Sequential PBE+D3(BJ) calculations in VASP are used to identify, among 14 crystals of space group P3m1 that contain selenium, a crystal with a mean nearest-neighbour distance of 2.76 Å within 0.01 Å.

Known values of mean atomic mass for all candidates are as follows.

| candidate | mean atomic mass (u) |
|---|---|
| ReMoSeS3 | 76 |
| Pt3Se5S | 112 |
| Ta2Se3S | 105 |
| Hg3Te2Se | 156 |
| Nb3VTe4Se4 | 96 |
| Ga2Hg2Se3S | 101 |
| WSnTe3Se | 127 |
| ZrHfNbSe6 | 93 |
| TaMoSeS3 | 75 |
| NbWSeS3 | 75 |
| TaSn2SeS5 | 73 |
| Mo2Te3Se | 109 |
| In4Te2SeS | 103 |
| NbW3Se4S4 | 91 |

For crystals of space group P3m1 that contain selenium, a larger mean nearest-neighbour distance is mostly found together with a higher mean atomic mass, according to earlier results. Candidates are chosen accordingly.

The search starts with Pt3Se5S: 2.50 Å.

The value falls short of the target. Hg3Te2Se, whose mean atomic mass is higher at 156 u, is calculated next. It gives 2.76 Å.

As this result lies within tolerance of the target value, this crystal is the one sought.